Question: at which pressure does the lattice parameter b of HfTi2SiO8 (Pmmm) reach 6.476 Å, within 0.006 Å? The answer is obtained from PBE calculations in CP2K. Calculations are available only at 0, 2.5, 5 and 7.5 GPa.

Starting at 0 GPa, the value obtained is 6.517 Å. The result is too high. The next setting, 2.5 GPa, was taken on the side indicated by the fact that pressure usually shortens the lattice parameters. It gave 6.487 Å. The target has not yet been reached in this direction. At 7.5 GPa, further on, the value is 6.432 Å. The target lies between the results at 2.5 GPa and 7.5 GPa, so the next run is at 5 GPa, between the two. It gives 6.459 Å. No available setting reaches 6.476 Å within the tolerance. The two results that enclose it come from the neighbouring settings 2.5 GPa and 5 GPa. 2.5 GPa is the closer one, with 6.487 Å. Linear interpolation places the target at about 3.5 GPa.